This record follows a search through 11 crystals that contain barium for a band gap of 1.45 eV, within 0.09 eV. Each candidate is calculated in turn with PBEsol, using SIESTA.

For each candidate, the volume per atom from earlier calculations is as follows.

| candidate | structure | volume per atom (Å³) |
|---|---|---|
| Ba2SrHf3O9 | Cmmm | 14.149 |
| Ba2YTaO6 | Fm-3m | 14.919 |
| BaSb2O6 | P-31m | 15.906 |
| BaPbO3 | cubic perovskite | 16.131 |
| Ba2SrO3 | P-3m1 | 19.529 |
| Ba2TaBiO6 | I4/m | 15.677 |
| Ba2HN | P-3m1 | 22.235 |
| Ba2LuSbO6 | Fm-3m | 14.637 |
| BaSrHf2O6 | P4/mmm | 14.053 |
| BaAgSeF | P4/nmm | 21.724 |
| Ba2WPbO6 | I4/m | 16.005 |

The choice is guided by what earlier results show for crystals that contain barium: where the volume per atom is larger, the band gap is mostly smaller.

For the first candidate, Ba2SrHf3O9, the band gap comes out as 3.52 eV. The result lies above the target, so the search moves to a larger volume per atom. Ba2SrO3, at 19.529 Å³, gives 2.27 eV. The value is too high, which points to a larger volume per atom. The next choice, BaAgSeF at 21.724 Å³, yields 1.39 eV. This crystal meets the target of 1.45 eV, and the search stops after three runs.